# Thickness of a film with (001) faces needed for a given mean nearest-neighbour distance in BeO (P4_2/mnm)

For BeO (P4_2/mnm), the thickness of a film with (001) faces is sought at which the mean nearest-neighbour distance comes to 1.596 Å (within 0.002 Å). The runs use MACE-MPA-0 in MACE. Runs are possible only at the following settings: 5.4, 8.1, 10.8 and 13.4 Å.

At 5.4 Å the first run gives 1.559 Å.
Since the first run sat at one end of the range and came out too low, only the settings on the opposite side are left. 10.8 Å is next and gives 1.590 Å.
The change was in the right direction but too small, so the next run is further on, at 13.4 Å. It gives 1.596 Å.
The target 1.596 Å is met within the tolerance, and the search ends.